Volume per atom of CdS (wurtzite) and the biaxial strain in the (0001) plane required for a given value

At what biaxial strain in the (0001) plane does the volume per atom of CdS (wurtzite) reach 25.59 Å³, within 0.02 Å³? Calculations with MS2 in VASP are used to answer this. Results can be obtained at 0, +0.5, +1 and +1.5 % and at no other setting.

A first run at +1.5 % gives 25.83 Å³.

Given that stretching a crystal usually gives it more volume, a value that is too high points towards +0.5 %. The run at that setting gives 25.59 Å³.

This falls within the tolerance of the target, so the search ends.